**Finding the share of Ga replaced by In that gives GaS (P6_3/mmc) a chosen density**

Using rev-vdW-DF2 in VASP, we will search for the share of Ga replaced by In at which the density of GaS (P6_3/mmc) comes to 4.61 g/cm³, allowing a deviation of 0.03 g/cm³. Keep in mind that runs can only be done at the following settings: 0, 25, 62.5, 87.5 and 100 %.

As a first run, we take 62.5 %. This gives 4.39 g/cm³. Since the result is too low and a single run cannot show the direction, we try 100 % next, which gives 4.61 g/cm³. Since this lies within the tolerance, no further runs are needed.